Among 10 crystals of space group I4_1md, a crystal with a band gap of 5.000 eV (tolerance 0.100 eV) was sought. Each candidate was calculated in turn with LDA in GPAW 26.7.0. The geometries used were taken from prior relaxations with r2SCAN. Known values of the mean atomic mass for the candidates are tabulated below.

| candidate | mean atomic mass (u) |
|---|---|
| Al2TeS2 | 49 |
| SiCO4 | 17 |
| SiPbO4 | 50 |
| In2TeS2 | 84 |
| TaP | 106 |
| Ga2TeS2 | 66 |
| NbN | 53 |
| TaAlSe4 | 87 |
| YRhAs | 89 |
| NbP | 62 |

The candidates were ordered using a trend found in earlier results for crystals of space group I4_1md: those with a higher mean atomic mass mostly had a smaller band gap.

1. A first calculation for Al2TeS2 returned 2.584 eV.
2. The value was below the target. SiCO4 followed, with a lower mean atomic mass of 17 u, and yielded 5.024 eV.

The result met the target of 5.000 eV within the tolerance, so this was the crystal being sought.